Which of 15 crystals of space group I-42d has a minimum direct gap of 2.99 eV (tolerance 0.10 eV)? Candidates are evaluated sequentially with GLLB-SC in GPAW. The calculations used structures relaxed at the PBEsol level. Known values of mean atomic mass for all candidates are as follows.

| candidate | mean atomic mass (u) |
|---|---|
| MgGeAs2 | 61.7 |
| AlAgSe2 | 73.2 |
| LiGaTe2 | 83.0 |
| AlCuS2 | 38.7 |
| MgHfN2 | 57.7 |
| SiS2 | 30.7 |
| SiO2 | 20.0 |
| MgCdTe2 | 98.0 |
| SiSe2 | 62.0 |
| ZnCdTe2 | 108.2 |
| SiTe2 | 94.4 |
| AlAgTe2 | 97.5 |
| CdSiAs2 | 72.6 |
| BeSiAs2 | 46.7 |
| CuPN2 | 30.6 |

Earlier results for crystals of space group I-42d show that a higher mean atomic mass mostly accompanies a smaller minimum direct gap. This trend guides the choice of candidates. The first calculation, for ZnCdTe2, yields 1.70 eV. The last value lies below the target. Moving to a lower mean atomic mass, SiTe2 (94.4 u) is calculated, and 2.02 eV is obtained. Assuming a straight line through the last two results, the target lies at a mean atomic mass of about 52.6 u. MgHfN2 (57.7 u) is closest and yields 4.87 eV. A straight line through the last two results places the target at a mean atomic mass of about 81.9 u. The closest remaining candidate is LiGaTe2 (83.0 u), which gives 2.93 eV. The crystal therefore matches the target of 2.99 eV within tolerance, after four runs.